The aim of this part is to find the share of Sb replaced by As at which the net spin moment per atom of MnSb (NiAs type) reaches 1.586 μB, to within 0.010 μB, using PBE calculations in GPAW. Only the settings 0, 25, 50, 75 and 100 % were available for the runs.

At 50 %, the first calculation gives 1.472 μB.
As the value so far is too low and one run gives no direction, a second calculation at 25 % was carried out, with the result 1.556 μB.
Since the last change moved the value the right way but not far enough, I went further to 0 %, where the result is 1.580 μB.
This meets the target of 1.586 μB within the tolerance, which brought the search to an end.